# Selecting from crystals of space group R3 by entropy at 298 K

We search 9 crystals of space group R3 for an entropy at 298 K of 21.2 J/(K·mol of atoms), within 0.2 J/(K·mol of atoms), with one PET-OMAD-S calculation in UPET per candidate. Values of volume per atom for all candidates, taken from earlier calculations, are as follows.

```
candidate      volume per atom (Å³)
TiCd2SnO6                     12.40
Mg2SiGeO6                      9.31
Co3IrSi4                      11.28
Co3PtSi4                      11.44
Co3PdSi4                      11.33
Co3NiSi4                      10.65
BaSr2Al3Ge3H3                 19.43
Ca3Ga3Ge2SnH3                 17.78
Ba2SrAl3Si3H3                 19.72
```

Earlier results for crystals of space group R3 show that those with a larger volume per atom mostly have a higher entropy at 298 K, which guides the choice.

1. First, Co3PdSi4 is calculated, giving 23.1 J/(K·mol of atoms).
2. The value exceeds the target, so Mg2SiGeO6, with a smaller volume per atom of 9.31 Å³, comes next and gives 12.8 J/(K·mol of atoms).
3. Linearly, the last two results point to a volume per atom of about 10.96 Å³. Among the remaining candidates, Co3NiSi4 (10.65 Å³) is closest. It gives 21.1 J/(K·mol of atoms).

It is thus the crystal sought, identified after three runs.